The aim is to find, among 12 crystals that contain silicon, a crystal whose density is within 0.300 g/cm³ of 11.314 g/cm³. Each candidate is calculated in turn with r2SCAN in the unnamed code. The known mean atomic mass of the candidates is as follows:

```
candidate,mean atomic mass (u)
Zr2HfSiO8 (Pm),43.08
CoNiRuSi6 (P3m1),43.02
PdPt3Si4 (Cm),100.50
Zr3HfSi8 (Cm),56.40
SiGe2 (fluorite),57.78
Zn8SiGe2Sn (I4/mmm),67.92
Ti3Ta3Si4 (Amm2),79.88
WSiGe (I4mm),94.85
Si5Sn3 (P-43m),62.07
CaSi2 (fluorite),32.08
ZnSiO3 (Imm2),28.29
ZrSiN2 (P4/mmm),36.83
```

Since earlier results for crystals that contain silicon show that a higher mean atomic mass mostly goes with a higher density, the choice follows this trend.

First, CaSi2 is calculated, giving 2.209 g/cm³. Too low. The next candidate has a higher mean atomic mass: PdPt3Si4, at 100.50 u, gives 11.133 g/cm³. This crystal matches the target of 11.314 g/cm³ within tolerance and is the one sought, found after two runs.